Using PBEsol in VASP, we look for the pressure at which Sr2HfTiO6 (P4/mmm) reaches a band gap of 1.966 eV, allowing a deviation of 0.008 eV. We cannot choose the setting freely, because runs are possible only at 0, 3, 6 and 12 GPa.

At 0 GPa, the starting point, the result is 1.811 eV. Since the first run, made at the end of the range, gave a value that was too low, every setting that could raise it lies on the same side. We take 6 GPa next and find 1.893 eV.

Drawing a straight line through the last two results, we expect the target near 11.3 GPa. We run the closest available setting, 12 GPa, and obtain 1.963 eV. Since this lies within the tolerance, no further runs are needed. In total the search took three runs.